### Finding the share of Sb replaced by P for a set mean nearest-neighbour distance in GaSb (zinc blende)

This entry finds the share of Sb replaced by P at which the mean nearest-neighbour distance of GaSb (zinc blende) reaches 2.492 Å, within 0.020 Å. Calculations with PBE+D3 in CP2K 2026.2 supply each value. Runs are possible at 0, 25, 50, 75 and 100 % only.

The first run, at 75 %, gives 2.433 Å. This is below the target. One run does not show which way to move, so a second run follows at 100 %. It gives 2.377 Å. By a linear estimate from the last two runs, the target lies at about 49 %. At the nearest setting, 50 %, the result is 2.487 Å. This result is close enough to 2.492 Å, and the search ends after three runs.